To find the thickness of a film with (001) faces at which the band gap of PbF2 (Pnma) is 4.992 eV, within 0.008 eV, I ran a series of calculations with r2SCAN in GPAW 26.7.0. Bear in mind that the calculations can be set up at 3.8, 7.6, 11.5 and 15.3 Å and at no other settings.

To begin with I tried 7.6 Å, which gave 4.941 eV. Since the result was too low and one point alone gives no direction, I added a run at 15.3 Å, which came out at 4.830 eV. Moving to the other side, to 3.8 Å, was the next step, since the last one had gone the wrong way. The result there was 4.994 eV. Since this lies within the tolerance, the search was complete after three runs.

All of the runs described so far are listed below, from first to last.

| thickness (Å) | band gap (eV) |
|---|---|
| 7.6 | 4.941 |
| 15.3 | 4.830 |
| 3.8 | 4.994 |